Aim: a crystal among 9 crystals that contain cadmium with an effective hole mass of 1.662 mₑ, within 0.060 mₑ. Method: PBEsol+U in VASP 6.6.1, one candidate at a time. The geometries had been relaxed with PBEsol before I ran these calculations.

From earlier calculations I already have the band gap for every candidate:

| candidate | structure | band gap (eV) |
|---|---|---|
| ZnCd3SeS3 | R3m | 1.114 |
| CdTiO3 | Imma | 2.356 |
| MgZn2CdS4 | P3m1 | 1.764 |
| Mg3Zn2CdSe3S3 | P31m | 1.923 |
| MgZnCd2Se4 | I-4 | 1.231 |
| MgZnCd2Te2Se2 | P1 | 1.121 |
| MgZnCd2Te4 | I-4 | 1.258 |
| MgCd3SeS3 | R3m | 1.349 |
| CdCo2SnO6 | R3 | 1.524 |

Earlier results for crystals that contain cadmium show that those with a larger band gap mostly have a larger effective hole mass. I use this to guide the choice of the next candidate.

My first calculation is for MgZnCd2Te2Se2. It gives 0.238 mₑ. Too low. The next candidate has a larger band gap: Mg3Zn2CdSe3S3 (1.923 eV). The result is 0.365 mₑ. With the result below the target, I go to a larger band gap and calculate CdTiO3 (2.356 eV). It gives 1.689 mₑ. This crystal is the one I was looking for, so the search ends here.